For In2O3 (R-3c), the biaxial strain in the (0001) plane is sought at which the volume per atom equals 12.903 Å³ within a tolerance of 0.040 Å³. The volume per atom is calculated with PBEsol using VASP 6.6.1. Calculations are available only at -1.5, 0, +1.5 and +3 %.

At 0 %, the starting point, the calculation gives 12.789 Å³.
So far the result is too low. It is known that stretching a crystal usually gives it more volume. The search therefore moves to +1.5 %, and the result there is 12.967 Å³.
Between the neighbouring settings 0 % and +1.5 % the result passes through 12.903 Å³, but neither setting gives a value within the tolerance. The closest result, 12.967 Å³, belongs to +1.5 %. A linear estimate places the target at about +1.0 %.